**Tuning the mean nearest-neighbour distance of SiGe6Sn5 (P3m1) by biaxial strain in the (11-20) plane**

I now ask what biaxial strain in the (11-20) plane brings the mean nearest-neighbour distance of SiGe6Sn5 (P3m1) to 2.5562 Å, allowing a tolerance of 0.0020 Å. To find out, I carried out a series of GFN1-xTB calculations in tblite. Calculations are available only at the following settings: 0, +1, +2 and +3 %.

A first calculation at +1 % yields 2.5515 Å. The value so far is too low. Since stretching a crystal usually moves its atoms apart, I move to +3 %, which gives 2.5735 Å. Since the target is bracketed by the runs at +1 % and +3 %, the next run was at +2 %, between the two. The result is 2.5619 Å. The search ends without a setting that satisfies the tolerance. I find the target of 2.5562 Å enclosed by the results of the neighbouring settings +1 % and +2 %, yet both miss it by too much. The closest result is 2.5515 Å, for +1 %. Interpolating linearly between the two, I estimate that the target would be reached at about +1.5 %.